Adjustment of the volume per atom of Sr2HfTiO6 (Amm2) by biaxial strain in the (001) plane

The following runs, performed with MACE-MPA-0 in MACE, seek the biaxial strain in the (001) plane that brings the volume per atom of Sr2HfTiO6 (Amm2) to 13.58 Å³, with a tolerance of 0.02 Å³. Calculations are available only at the following settings: -0.75, 0, +0.75 and +1.5 %.

Starting at 0 %, the value obtained is 13.44 Å³. So far the result is too low. It is known that stretching a crystal usually gives it more volume. The search therefore moves to +0.75 %, which yields 13.57 Å³. With this result inside the tolerance, the search is complete after two runs.